## Dependence of the density of Co5NiRu (Cm) on strain along [010] under uniaxial stress

Calculations with PBE in the unnamed plane-wave code are used to find the strain along [010] under uniaxial stress that gives Co5NiRu (Cm) a density of 9.52 g/cm³, with a tolerance of 0.01 g/cm³. Runs are available at -2.4, -1.2, 0, +1.2 and +2.4 % and at no intermediate or further settings.

Starting at 0 %, the calculated value is 9.48 g/cm³. Because stretching a crystal usually lowers its density, a value that is too low indicates which side to search. The next setting was -2.4 %, and the result was 9.57 g/cm³. The straight line through the two most recent results crosses the target at about -1.1 %. At -1.2 %, the nearest setting available, the result is 9.52 g/cm³. Since this is close enough to 9.52 g/cm³, the search is complete.